This section looks for the biaxial strain in the (10-10) plane at which the density of ScAlIn2O6 (R3) is 5.808 g/cm³, within 0.020 g/cm³. All runs use r2SCAN in VASP. The accessible settings are limited to -1.2, 0, +1.2 and +2.4 %, and no intermediate values can be run.

Starting at 0 %, the result is 5.853 g/cm³. So far the result is too high, and stretching a crystal usually lowers its density. This points to +2.4 % as the next setting, which yields 5.683 g/cm³. At +1.2 %, chosen between 0 % and +2.4 % because the target lies between their results, the run gives 5.768 g/cm³. The search ends without a match. Settings 0 % and +1.2 % are neighbours, and their results bracket the target of 5.808 g/cm³, yet both fall outside the tolerance. Of the two, +1.2 % comes closest at 5.768 g/cm³. Linear interpolation places the target at about +0.6 %.

In order of execution, the runs discussed so far are summarized below.

```
strain (%)  density (g/cm³)
0                     5.853
2.4                   5.683
1.2                   5.768
```